We determine the biaxial strain in the (001) plane at which the mean nearest-neighbour distance of PbS (rock salt) reaches 2.9921 Å within 0.0010 Å, using PBE calculations in GPAW 26.7.0. The accessible settings are limited to 0, +1, +2 and +3 %.

Starting from +3 %, the result is 2.9771 Å. Starting from the outermost setting produced a result that was too low. This leaves one side of the range, and +2 % is tried next, giving 2.9848 Å. Following a straight line through the latest pair of runs points to roughly +1.1 %. The calculation at +1 % returns 2.9925 Å. Agreement with the target of 2.9921 Å is within the tolerance, which concludes the search after three runs.